The goal is to find the strain along [001] under uniaxial stress that gives HfMo3N4 (C2/m) a density of 10.671 g/cm³, within 0.008 g/cm³. Calculations with PET-OMAD-S in UPET are used for this. The set of possible settings is -3, -2, -1 and 0 %, and no others can be run.

The search begins at 0 %. Here the result is 10.566 g/cm³.

So far the result is too low. Since stretching a crystal usually lowers its density, the next setting should be −1 %. The run with −1 % gives 10.616 g/cm³.

The last two runs define a straight line. This line reaches the target at roughly −2.1 %. The run at the nearest setting, −2 %, gives 10.667 g/cm³.

This value is close enough to 10.671 g/cm³. No further runs are needed.